To find which of 12 crystals that contain gallium reaches a mean nearest-neighbour distance of 2.4570 Å within 0.0300 Å, calculations with PBE in VASP are made candidate by candidate.

For every candidate the mean atomic mass is already known, as listed below.

```
candidate	structure	mean atomic mass (u)
GaAlP2	P3m1	40
La2GaFeO6	R-3	50
Al2Ga3Sb5	R3m	87
LaYGa2O6	P-3m1	46
Al4GaInB2P8	Pm	35
LiGaO2	Pna2_1	27
ZnGaS2Cl	P2/m	47
ZnAlGa2	Amm2	58
Ga2AsP	P3m1	61
AlGa2In3P6	Pm	58
CrGa4	Im-3m	66
AlGaIn2Sb4	P3m1	102
```

Since earlier results for crystals that contain gallium show a higher mean atomic mass mostly going with a larger mean nearest-neighbour distance, the candidates are chosen accordingly.

To begin with, ZnGaS2Cl is calculated and yields 2.4079 Å. That is too low, so a crystal with a higher mean atomic mass comes next: La2GaFeO6, whose mean atomic mass is 50 u. It gives 2.0873 Å. For La2GaFeO6, the result moved away from the target, against the rule of thumb, so the mean atomic mass is evidently not all that counts. The search goes on. Next, because the value is too low, comes Al2Ga3Sb5, whose mean atomic mass of 87 u is higher. Its result is 2.6927 Å. A straight line through the last two results puts the target at a mean atomic mass of about 73 u. Of those left, CrGa4 comes nearest (66 u), and it gives 2.4540 Å. The crystal thus meets the target within the tolerance, and the search ended.